In this example, the question is at which pressure the volume per atom of SiO2 (P4_12_12) reaches 10.490 Å³, within 0.200 Å³. To answer it, we run calculations with PBEsol in VASP 6.6.1. Before you choose, check which settings are available. The calculations exist only for 0, 4, 8 and 12 GPa.

The first calculation, at 0 GPa, gives 14.938 Å³. So far the value is too high. Since pressure lowers the volume per atom, the next setting should lie on the side this points to, so we try 8 GPa. It gives 11.043 Å³. Right direction, not far enough. So the next setting is 12 GPa, and the result is 10.400 Å³. We are now within the tolerance, which ends the search after three runs.